I looked for a crystal among 12 crystals that contain manganese with a maximum zone-centre phonon frequency without LO shift of 523.5 cm⁻¹ within 20.0 cm⁻¹, calculating one candidate at a time with PET-OMat-S in UPET. The mean nearest-neighbour distance for each candidate, from earlier calculations:

```
candidate     structure  mean nearest-neighbour distance (Å)
Na6MnO4          P6_3mc                               2.2182
Li6MnCoN4          I222                               1.9938
CaMnF6            Fm-3m                               1.8913
Mn2Fe2Co           C2/m                               2.4165
MnPtSn     half-Heusler                               2.6895
TaMnAlNi          F-43m                               2.5909
Mn2Fe3             C2/m                               2.4213
MnInPt         P6_3/mmc                               2.7275
MnCd2            P4/mmm                               2.8029
MnCoNi2B2            Cm                               2.1158
MnCoNiPt           Pmm2                               2.5739
MnTlCuN2          P-4m2                               2.1663
```

In earlier results for crystals that contain manganese, the maximum zone-centre phonon frequency without LO shift was mostly lower where the mean nearest-neighbour distance was larger. I took this as the guide for the search.

I started with Na6MnO4. Its maximum zone-centre phonon frequency without LO shift comes out as 497.6 cm⁻¹. Since the value is too low, the next choice is MnTlCuN2, whose mean nearest-neighbour distance is smaller at 2.1663 Å. The result is 530.4 cm⁻¹. This crystal is the one being sought, so the search ends after two runs.